We looked for the biaxial strain in its plane that brings the film height of Bi2S3 (single layer) to 6.308 Å (tolerance 0.010 Å), calculating with PBEsol in VASP. The settings open to us are limited to 0, +1.2, +2.4 and +3.6 %.

At 0 % the result is 6.595 Å. Starting from an extreme setting gave a value above the target. That leaves only the settings on one side, and +2.4 % comes next, at 6.410 Å. From the last two runs, a linear estimate gives roughly +3.7 %. The run at +3.6 %, the closest available, yields 6.314 Å. That is within the tolerance of the target, so the search stops here.